## Screening crystals of space group C222 for a target formation energy

The search covers 14 crystals of space group C222 for a formation energy of −2.77 eV/atom ± 0.10 eV/atom. Each candidate is calculated separately with r2SCAN in GPAW.

Mean atomic mass is already known for each candidate:

| candidate | mean atomic mass (u) |
|---|---|
| Al8Cu3Ru | 42.3 |
| Al4Cu2AsPSe4 | 54.7 |
| Zr3HfO8 | 48.3 |
| PdPtSn8 | 125.1 |
| In4Cu2AsPSe4 | 84.0 |
| CdHgAs2P2 | 87.5 |
| Ti2VWSi8 | 46.3 |
| NbAl6W2 | 69.2 |
| ZrHfTi2S8 | 51.8 |
| ZrTi3O8 | 30.2 |
| Ta2NbAl6 | 68.5 |
| HfTa2Si6 | 78.8 |
| Zn2BeF6 | 28.2 |
| ZnBe2F6 | 21.9 |

In earlier results for crystals of space group C222, the mean atomic mass and the formation energy mostly rise together. A candidate with a higher mean atomic mass is therefore expected to have a higher formation energy. First run: Al8Cu3Ru, giving −0.23 eV/atom. The result is above target. Next is ZnBe2F6, with a lower mean atomic mass of 21.9 u, giving −3.09 eV/atom. Linear estimate: mean atomic mass near 24.2 u. The nearest remaining candidate, Zn2BeF6 at 28.2 u, gives −2.73 eV/atom. That meets the target within the tolerance. This crystal is the one sought, and the search ends here.